Screening crystals of two elements for a target volume per atom

The volume per atom is to be calculated, candidate by candidate, for 10 crystals of two elements until one matches 12.8 Å³ within 0.3 Å³. All runs use LDA in GPAW.

The following table gives the known mean atomic mass of every candidate.

| candidate | structure | mean atomic mass (u) |
|---|---|---|
| Al2Au | antifluorite | 83.6 |
| WAs2 | C2/m | 111.2 |
| Ca2Bi | I4/mmm | 96.4 |
| Bi2O3 | Pn-3m | 93.2 |
| BeF2 | fluorite | 15.7 |
| MgS | NiAs type | 28.2 |
| GaNi3 | Cu3Au type | 61.5 |
| Cu2Pt | Immm | 107.4 |
| BS | wurtzite | 21.4 |
| Cu3Mo2 | P4/nmm | 76.5 |

Guided by earlier results for crystals of two elements, in which the volume per atom is mostly larger where the mean atomic mass is higher, the search proceeds accordingly.

First, Bi2O3 is calculated, yielding 16.3 Å³.

Too high: the next candidate needs a lower mean atomic mass. Cu3Mo2, at 76.5 u, yields 12.6 Å³.

No further candidates need to be examined, since this crystal meets the tolerance.